We search 9 crystals that contain titanium for an elastic constant C33 of 207.0 GPa within 10.0 GPa, running MACE-MPA-0+D3(BJ) in MACE for one candidate after another.

For each candidate, the mean nearest-neighbour distance is already known from previous calculations:

| candidate | structure | mean nearest-neighbour distance (Å) |
|---|---|---|
| Sr2HfTiO6 | P4/mmm | 2.14 |
| HfTiGe2O8 | I-4 | 1.84 |
| La2TiPbO6 | R-3 | 2.11 |
| BaTiO3 | R3m | 2.06 |
| BaTiSO2 | P4/mmm | 2.28 |
| Ba2HfTiO6 | P4/mmm | 2.19 |
| ZrHfTiSiSe8 | I-4 | 2.46 |
| TiSn3Se5S3 | P3m1 | 2.61 |
| ZrTiSe2S2 | P3m1 | 2.53 |

Among crystals that contain titanium, a larger mean nearest-neighbour distance has mostly gone with a lower elastic constant C33 in earlier results. The search uses this to pick candidates.

1. The search begins with ZrTiSe2S2, whose elastic constant C33 is 54.0 GPa.
2. Since the value is too low, we choose Ba2HfTiO6, whose mean nearest-neighbour distance is smaller at 2.19 Å. The result is 308.5 GPa.
3. A straight line through the last two results puts the target at a mean nearest-neighbour distance of about 2.33 Å. Of the remaining candidates, BaTiSO2 comes nearest (2.28 Å) and gives 212.8 GPa.

This is the crystal the search was looking for.